The question was at which biaxial strain in the (0001) plane the mean nearest-neighbour distance of GaInSbAs (P3m1) reached 2.6349 Å, within 0.0010 Å. We answered it with PBE calculations in VASP. Runs were possible only at -0.75, 0, +0.75 and +1.5 %.

First we tried 0 %. That gave 2.6383 Å.
The current value was too high. The next step followed from the fact that stretching a crystal usually moves its atoms apart. We chose −0.75 %. It gave 2.6319 Å.
The search ended without a match. −0.75 % and 0 % sat next to each other, and the target of 2.6349 Å lay between their results. Both missed the tolerance. −0.75 % was closer and gave 2.6319 Å. Straight-line interpolation placed the target near −0.40 %.